# Picking one of the crystals of space group P2_1/m to match a mean nearest-neighbour distance

Calculations with PET-MAD-S 1.6 in UPET 0.3.1, done one candidate at a time, were used to find which of 14 crystals of space group P2_1/m has a mean nearest-neighbour distance of 2.969 Å, within 0.030 Å.

The table lists the candidates and their mean atomic mass, which is known in advance.

| candidate | mean atomic mass (u) |
|---|---|
| SiSn2Pb | 118 |
| WMoO6 | 47 |
| Ti3PtSi4 | 56 |
| KBrO3 | 33 |
| Si5Ge | 36 |
| CuAg2Sn | 99 |
| Si2GeSb4 | 88 |
| CuAu2Sn | 144 |
| NiRuGe2 | 76 |
| ZrTi3Si4 | 43 |
| TaMoAs2 | 107 |
| ZrTiO4 | 34 |
| Cd2SnS3 | 73 |
| BiSb | 165 |

In crystals of space group P2_1/m, the mean atomic mass and mean nearest-neighbour distance have mostly moved together in earlier results: a higher mean atomic mass, a larger mean nearest-neighbour distance. That is used to pick the next candidate. KBrO3 first: 1.885 Å. That is below target. Next is BiSb, with a higher mean atomic mass of 165 u. Result: 2.972 Å. That is close enough to 2.969 Å to be within the tolerance, so this crystal is the one sought.